## Tuning the mean nearest-neighbour distance of Al3SbAs2 (P3m1): a search over biaxial strain in the (10-10) plane

The mean nearest-neighbour distance of Al3SbAs2 (P3m1) is calculated at several values of biaxial strain in the (10-10) plane with PBEsol in the unnamed code, until it reaches 2.5012 Å to within 0.0009 Å. Results can only be obtained for 0, +0.5, +1 and +1.5 %.

The search begins at +0.5 %, which gives 2.4954 Å. At this stage the result is too low. It is known that stretching a crystal usually moves its atoms apart, so the search moved to +1.5 %, which gave 2.5075 Å.

The last two runs, joined by a straight line, reach the target at approximately +0.98 %. The next run is therefore at +1 %, which gives 2.5013 Å. As this is within the tolerance around the target, the search ends.